**A search among yttrium vacancies for a wanted value of defect formation energy**

The question is which of 12 yttrium vacancies has a defect formation energy of 8.881 eV, within 0.400 eV. The defect formation energy was calculated for one candidate at a time, with PBEsol in VASP.

The outward shift of the neighbours of each candidate is known from earlier calculations and is listed below.

| candidate | crystal structure | defect | mean outward shift of neighbours (Å) |
|---|---|---|---|
| YScInN3 | P3m1 | Y vacancy, cell of 23 atoms | 0.136 |
| YSi2 | P6/mmm | Y vacancy, cell of 23 atoms | -0.039 |
| CaYPS | Pmmm | Y vacancy, −1.6% biaxial strain in the (100) plane, cell of 31 atoms | 0.075 |
| YTaW4 | F-43m | Y vacancy, cell of 23 atoms | -0.036 |
| YScAl2N4 | P2/m | Y vacancy, cell of 31 atoms | 0.040 |
| YGaN2 | P-4m2 | Y vacancy, cell of 31 atoms | 0.154 |
| Y2GaN3 | P3m1 | Y vacancy (site 1 of 4), cell of 35 atoms | 0.427 |
| YHg | CsCl type | Y vacancy, cell of 31 atoms | 0.045 |
| YB2 | P6/mmm | Y vacancy, cell of 23 atoms | 0.004 |
| YNi2B2C | I4/mmm | Y vacancy, cell of 29 atoms | 0.033 |
| YInO3 | R32 | Y vacancy, cell of 29 atoms | 0.183 |
| YNbO4 | P2/c | Y vacancy, cell of 23 atoms | 0.166 |

Earlier results for yttrium vacancies show that those with a larger outward shift of the neighbours mostly also have a higher defect formation energy, and this is used to guide the choice of candidates.

The first candidate is the Y vacancy in YNi2B2C, with a calculated defect formation energy of 4.909 eV. Since the result is below the target, I chose a crystal with a larger outward shift of the neighbours, namely the Y vacancy in YNbO4 (0.166 Å), which gave 14.774 eV. A linear estimate from the last two points places the target near an outward shift of the neighbours of 0.087 Å. The closest remaining candidate is the Y vacancy in CaYPS, at 0.075 Å, which yielded 7.226 eV. Draw a straight line through the last two points. It reaches the target at an outward shift of the neighbours of roughly 0.095 Å. The Y vacancy in YScInN3, at 0.136 Å, is the closest match left. It gives 8.638 eV. This crystal is accordingly the one that was being looked for, and no further candidates need to be examined.